Calculations with PBEsol, run in VASP 6.6.1, were set up to find the biaxial strain in the (001) plane at which the volume per atom of ZrNb3Si2Ge2 (Pmm2) reached 16.649 Å³, give or take 0.020 Å³. Only a fixed set of settings was available for the simulations: -1.6, -0.8, 0, +0.8 and +1.6 %.

The first run, at 0 %, gave 16.530 Å³. The value so far was too low. Since stretching a crystal usually gives it more volume, the next run used +1.6 %, which gave 16.763 Å³. Fitting a straight line to the last two runs gave an estimate of about +0.82 %. The closest available setting was +0.8 %, and it yielded 16.649 Å³. This matched 16.649 Å³ closely enough, and the search was complete.